# Which pressure gives LiZnAs (half-Heusler) the change in volume per atom I wanted

To find the pressure that brings the change in volume per atom of LiZnAs (half-Heusler) to -4.43 % (within 0.30 %), I ran a series of PBEsol calculations in Quantum ESPRESSO 7.5. For this I'm restricted to runs at 1.5, 3, 4.5 and 6 GPa.

First I tried 1.5 GPa. That gives -2.30 %.

With the first run placed at one end of the range of settings and its result too high, all remaining candidates lie on a single side. Among them, 4.5 GPa comes next, and it gives -6.19 %.

The straight line through the last two results hits the target around 3.1 GPa. The closest setting is 3 GPa, and that gives -4.34 %.

That meets the target: at 3 GPa I get -4.34 %, after three runs in total.